A maximum zone-centre phonon frequency without LO shift of 656 cm⁻¹, within 7 cm⁻¹, is sought among 10 crystals that contain sulfur. For this purpose, the candidates are calculated individually with CP2K at the PBE+D3 level.

For each candidate, the mean nearest-neighbour distance has been obtained in earlier calculations. These values are collected in the table below.

| candidate | structure | mean nearest-neighbour distance (Å) |
|---|---|---|
| SnSeS | P2/m | 2.6657 |
| Bi3Te2S | P-3m1 | 3.0197 |
| Cd2Hg2TeS3 | P3m1 | 2.5939 |
| HgPbS2 | R3m | 2.7879 |
| Li2S | antifluorite | 2.4289 |
| BaCu2S2 | I4/mmm | 2.5700 |
| Sn4SeS7 | P3m1 | 2.6228 |
| ZnIn2S4 | I-4 | 2.3951 |
| Hg3TeSeS | P3m1 | 2.6413 |
| GePbCS | P3m1 | 2.3112 |

In earlier results for crystals that contain sulfur, the mean nearest-neighbour distance and the maximum zone-centre phonon frequency without LO shift mostly change in opposite directions. This relation, limited to crystals that contain sulfur, served as a guide in the search. The first candidate is ZnIn2S4, for which a maximum zone-centre phonon frequency without LO shift of 327 cm⁻¹ is obtained. This result is too low, so a crystal with a smaller mean nearest-neighbour distance is taken next: GePbCS, with a mean nearest-neighbour distance of 2.3112 Å. It gives 651 cm⁻¹. As this value lies within the tolerance of the target, the search among the crystals was concluded with this candidate.